The aim is to find the thickness of a film with (110) faces at which the electron affinity of CsCl (CsCl type) reaches 0.958 eV, to within 0.005 eV. Calculations with PBEsol in VASP are used for this. Runs can be performed only at 8.6, 11.5, 14.4 and 17.3 Å.

The search starts at 8.6 Å, which gives 1.042 eV. Too high at the first, end-of-range setting. That leaves settings on one side only. The next, 11.5 Å, gives 0.970 eV.

The last step went the right way but not far enough, so the next run is at 17.3 Å. It gives 0.935 eV. The results at 11.5 Å and 17.3 Å lie either side of the target, so 14.4 Å comes next. It returns 0.956 eV. The result is close enough to the target, and no further runs are needed.